**Tuning the mean nearest-neighbour distance of Na6ZnGa2 (C2/m) through the share of Na replaced by Li**

Which share of Na replaced by Li gives Na6ZnGa2 (C2/m) a mean nearest-neighbour distance of 2.737 Å? We accept any result within 0.010 Å. To find out, we run PBEsol calculations in GPAW 26.7.0. Only the following settings can be chosen for a run: 0, 33.3, 50, 83.3 and 100 %.

Our starting point is 0 %. There the calculation gives 2.881 Å.

The first run sat at one end of the range of settings, and its result came out too high. That leaves settings on one side only. The next run, at 50 %, gives 2.733 Å. This result is within the tolerance. No more runs are needed.